Using the unnamed code with PBEsol, the workflow calculates the substitution energy of 9 antimony-doped crystals one by one until it finds a value of 5.85 eV, within 0.20 eV.

As a starting point, the workflow draws on earlier calculations of the distance to the site's neighbours, listed here for every candidate.

```
candidate,crystal structure,defect,mean distance to neighbours (Å)
LaRhSi3,I4mm,"Sb-doped, cell of 25 atoms",2.74
Ge7Sn,R3m,"Sb-doped, cell of 32 atoms",2.67
Hf2SiC,Pmn2_1,"Sb-doped, cell of 32 atoms",2.92
Cu3PSe4,I-42m,"Sb-doped, cell of 40 atoms",2.58
VMoN2,P-6m2,"Sb-doped, cell of 32 atoms",2.34
Sr3Ti2O7,I4/mmm,"Sb-doped, cell of 48 atoms",1.97
Mg2Si2AsP3,C2,"Sb-doped, cell of 64 atoms",2.64
MoN,P6_3mc,"Sb-doped, cell of 32 atoms",2.35
GaIn3As4,R3m,"Sb-doped, cell of 32 atoms",2.70
```

The choice is guided by earlier results for antimony-doped crystals, where the substitution energy is mostly lower when the distance to the site's neighbours is larger. The search starts with Sb-doped Sr3Ti2O7, and the calculation gives 6.28 eV. Since the result lies above the target, a crystal with a larger distance to the site's neighbours is taken next: Sb-doped VMoN2, at 2.34 Å, which gives 5.68 eV. With this value the crystal meets the requirement, and no further candidates need to be calculated.